I want the biaxial strain in the (111) plane that brings the minimum optical phonon frequency of C (diamond) to 1312.46 cm⁻¹, within 1.00 cm⁻¹, and I find it through PBEsol calculations in VASP. The available settings are -1, -0.5, +0.5 and +1 %. I cannot run the calculation at any other value.

My first run is at +1 % and gives 1272.37 cm⁻¹. Because the first run, at the end of the range, gave a value that was too low, I could only move in one direction. I chose -0.5 % and obtained 1309.22 cm⁻¹. Moving the same way again, I run at -1 %, since the last step did not go far enough. The result is 1312.20 cm⁻¹. The search is complete after three runs, as the result falls within the tolerance.